This section searches 11 films that contain carbon for an electron affinity of 2.301 eV within 0.200 eV, calculating one candidate after another with r2SCAN in GPAW 26.7.0. Values of band gap for the candidates, from earlier calculations:

```
candidate,crystal structure,film,band gap (eV)
CdSiTeC(11-20),R3m,3.9 Å,1.623
Cs2PtC2(11-20),P-3m1,11.5 Å,1.122
WMoSi2C4(11-20),P3m1,4.6 Å,0.286
CaCd2C3N6(010),C2/m,16.0 Å,2.870
GeSiC2(100),P-4m2,"11.0 Å, H-capped",2.224
SrC2(110),I4/mmm,11.6 Å,2.060
SiGe2C(11-20),P3m1,7.1 Å,0.275
GeC5(11-20),P3m1,8.3 Å,0.624
Rb2CO3(10-11),P6_3/mcm,4.1 Å,3.342
SnC(110),zinc blende,"7.2 Å, H-capped",2.459
CdCN2(10-10),R-3m,6.1 Å,0.802
```

The choice is guided by earlier results for films that contain carbon, in which a larger band gap was mostly accompanied by a smaller electron affinity.

Run 1: CdCN2(10-10), 4.623 eV. Too high. Next: SnC(110), with a larger band gap (2.459 eV). Result: 2.243 eV. This crystal is the one sought, and the search ends after two runs.